The aim was to find the share of S replaced by Se at which ZrHf3S8 (single layer) attained a mean nearest-neighbour distance of 2.679 Å within 0.007 Å. Calculations were performed with PET-OMat-S+D3(BJ) in UPET. Only the settings 0, 12.5, 62.5, 75 and 100 % were available for the calculations.

The starting point was 75 %, with a result of 2.618 Å. The first value was too low. To find the direction of change, a run at 12.5 % was added, yielding 2.551 Å. Reversing the direction of the last step, a run at 100 % gave 2.674 Å. The target of 2.679 Å was thus met within the tolerance, and no further runs were made.